The task is to find which of 12 crystals that contain selenium has a maximum zone-centre phonon frequency without LO shift of 231 cm⁻¹, to within 8 cm⁻¹. The maximum zone-centre phonon frequency without LO shift is calculated for one candidate at a time with MACE-MPA-0 in MACE 0.3.16. Values of mean nearest-neighbour distance from earlier calculations are available for all candidates and are given here.

| candidate | structure | mean nearest-neighbour distance (Å) |
|---|---|---|
| ScGeSbSe4 | I-4m2 | 2.7566 |
| Zn3HgSe2S2 | P3m1 | 2.4468 |
| KYHf2Se6 | Amm2 | 2.7269 |
| ZnBeCdSe3 | P3m1 | 2.3965 |
| ZnSnSeS | R3m | 2.5258 |
| MnCoSeS | P-6m2 | 2.4787 |
| SiSnSe4 | Fmm2 | 2.3887 |
| MgZn2Te2Se | Cm | 2.6088 |
| Ti2GaCuSe6 | P4/mmm | 2.6494 |
| HfSn3Se8 | R-3m | 2.7274 |
| Mg2Cd4Se3S3 | P3m1 | 2.5861 |
| Zn2TeSe | P2 | 2.5714 |

Earlier results for crystals that contain selenium show that those with a larger mean nearest-neighbour distance mostly have a lower maximum zone-centre phonon frequency without LO shift. This guides the choice of candidates. First candidate: ZnBeCdSe3, giving a maximum zone-centre phonon frequency without LO shift of 510 cm⁻¹. The value exceeds the target. We therefore moved to ScGeSbSe4, whose mean nearest-neighbour distance is larger at 2.7566 Å, and obtained 169 cm⁻¹. The last two results, joined by a straight line, point to a mean nearest-neighbour distance of about 2.6911 Å. KYHf2Se6, with 2.7269 Å, is the closest remaining candidate and gives 224 cm⁻¹. The result lies within tolerance of the target of 231 cm⁻¹, so the search closes with this crystal.